Among 13 crystals of space group R-3m I want to find one with an effective electron mass of 0.487 mₑ, within 0.020 mₑ. The effective electron mass is computed with PBE in FLEUR for one candidate after another. These values rest on structures that had already been relaxed, using PBEsol rather than the present method.

The table below lists the band gap of every candidate, taken from earlier calculations.

```
candidate,band gap (eV)
LaCuO2,2.46
NaInO2,2.09
CaZnO2,2.85
CaPbS2,1.74
CaGeS2,1.60
Ag2HCl,0.31
Y2Al3In3N8,1.47
MgPbSe2,0.74
Cs2LiGaCl6,3.16
HfTiO4,1.54
CaSnS2,1.22
Rb2KAu3Sb2,1.09
RbYS2,2.27
```

For crystals of space group R-3m, I know from earlier results that the effective electron mass mostly rises with the band gap. Where I need a larger effective electron mass, I pick a candidate whose band gap is larger. The first candidate is NaInO2. It gives 0.277 mₑ. The result is too low. The next candidate should have a larger band gap, so I take CaZnO2, with 2.85 eV, and obtain 0.315 mₑ. That is too low, so I turn to a crystal with a larger band gap: Cs2LiGaCl6, at 3.16 eV. It gives 0.803 mₑ. After three runs, I have to stop the search here. From the results so far and the rule that guided it, the crystal I want should have a band gap between 2.85 eV and 3.16 eV, but none of the candidates I have not yet tried falls in that range. The closest I came was CaZnO2, with 0.315 mₑ.